Among 11 crystals of four elements, we looked for a crystal with an effective hole mass of 1.36 mₑ, within 0.04 mₑ. Each candidate was calculated separately with PBE in Quantum ESPRESSO 7.5. The table below gives the minimum direct gap for each candidate, taken from calculations made earlier.

```
candidate    structure  minimum direct gap (eV)
InB2PN2           P3m1                     0.31
MgCd2TeSe2        P3m1                     0.67
MgZn2CdSe4       P-42m                     1.22
ScAl2InN4         P3m1                     1.62
Zn3Cd5SeS7         R3m                     1.04
Cs3SbAsBr9        P3m1                     2.04
Ga2Tl2Te3Se       Fmm2                     0.52
VAlCd4O8          P2/m                     0.44
MgPb2SeS2         P3m1                     0.77
Ti2SnPbO6         P4mm                     2.20
Al3Ga3WO12          R3                     3.13
```

Earlier results for crystals of four elements showed that those with a larger minimum direct gap mostly had a larger effective hole mass, and this guided the choice of candidates.

The search began with Al3Ga3WO12. Its effective hole mass was calculated as 2.25 mₑ.

Because the last result was too high, Cs3SbAsBr9, with a smaller minimum direct gap of 2.04 eV, was calculated next and gave 1.37 mₑ.

This crystal met the requirement, and no further candidates were checked.